## Adjusting share of Hg replaced by Cd to set the density of HgTe (zinc blende)

For HgTe (zinc blende), the share of Hg replaced by Cd giving a density of 6.612 g/cm³, within 0.100 g/cm³, was sought. The runs used r2SCAN in the unnamed code. Runs were available for 0, 25, 50, 75 and 100 %, and only for these.

A first run was made at 100 %. It gave 5.654 g/cm³. With the first run at the end of the range and its value too low, only one direction was left to search. The run at 50 % followed and returned 6.670 g/cm³. This lay close enough to 6.612 g/cm³, and the search was ended after two runs. Interpolation between the runs put exactly 6.612 g/cm³ at about 52.9 %.